Among 14 films with (11-20) faces, we look for one whose ionisation energy is 4.844 eV, allowing 0.090 eV. Each candidate's ionisation energy is calculated in turn using PW91 in SIESTA. The calculations use crystal structures that had already been relaxed with another method, PBE.

We begin from the band gaps obtained in earlier calculations, shown for each candidate in the table that follows.

```
candidate,crystal structure,film,band gap (eV)
Al2BAs3(11-20),P3m1,3.8 Å,1.62
AlInSbAs(11-20),R3m,4.4 Å,1.59
GaInN2(11-20),R3m,8.5 Å,0.62
ScAlN2(11-20),–,"9 Å, Al at the surface",0.95
Sn4PbTe2S3(11-20),R3m,4.3 Å,1.26
AlInCdO4(11-20),R3m,8.4 Å,1.12
ZnSiN2(11-20),R3m,4.6 Å,1.03
CaHCl(11-20),P6_3/mmc,3.8 Å,3.11
Li2TaSbO6(11-20),R-3,5.2 Å,2.45
Sc3AlN4(11-20),R-3m,7.8 Å,0.24
Sc3Al2GaN6(11-20),–,"9 Å, Ga at the surface",0.97
InBPN(11-20),P3m1,5.1 Å,0.42
Sc3Al2BN6(11-20),–,"9 Å, B at the surface",0.79
SrCaTeS(11-20),R3m,8.8 Å,2.25
```

Since earlier results for films with (11-20) faces show that a larger band gap mostly comes with a higher ionisation energy, we choose the next candidate with this in mind.

The first candidate is Li2TaSbO6(11-20), whose ionisation energy comes out at 6.596 eV.

That is too high, so the next candidate should have a smaller band gap: ScAlN2(11-20), with 0.95 eV, which gives 3.670 eV.

The linear estimate from the last two results is a band gap of roughly 1.55 eV. Among those left, AlInSbAs(11-20), at 1.59 eV, is nearest, and its calculation gives 5.102 eV.

The result is too high, so we pick Sn4PbTe2S3(11-20), which has a smaller band gap of 1.26 eV. Its calculation gives 4.642 eV.

After four runs, the search stops without finding the crystal it was meant to find. The rule behind the search and the values obtained so far place the wanted band gap between 1.26 eV and 1.59 eV, but no remaining candidate has a band gap in that range. Of the crystals computed, Sn4PbTe2S3(11-20) came closest, with 4.642 eV.